Target ionisation energy: a search across films with (110) faces

I looked for a crystal among 8 films with (110) faces with an ionisation energy of 5.5 eV, within 0.1 eV, calculating the ionisation energy for one candidate at a time with revPBE in SIESTA. Earlier calculations provide the band gap for each candidate, as listed in the following table.

| candidate | crystal structure | film | band gap (eV) |
|---|---|---|---|
| Ga2SbAs(110) | – | 8 Å, Sb at the surface | 0.54 |
| CdBiS2Br(110) | C2/m | 7.8 Å | 2.02 |
| GaAs(110) | – | 8 Å, As at the surface | 1.06 |
| BeTe(110) | zinc blende | 5.9 Å | 1.11 |
| CuInS2(110) | I-42d | 5.9 Å | 1.09 |
| TiO2(110) | C2/m | 10.7 Å | 2.72 |
| BP(110) | zinc blende | 6.4 Å | 0.77 |
| Ga2AsP(110) | – | 8 Å, P at the surface | 1.11 |

Earlier results for films with (110) faces show that those with a larger band gap mostly have a higher ionisation energy. I used this to guide the choice of the next candidate.

1. Starting with GaAs(110), I obtain 4.6 eV.
2. To raise the result, I turned to CdBiS2Br(110), which has a larger band gap of 2.02 eV. Its result is 6.1 eV.
3. Since the result exceeds the target, the next candidate has a smaller band gap. I took BeTe(110) (1.11 eV) and obtained 5.5 eV.

With this result, the crystal meets the target value 5.5 eV, and no further candidates were needed.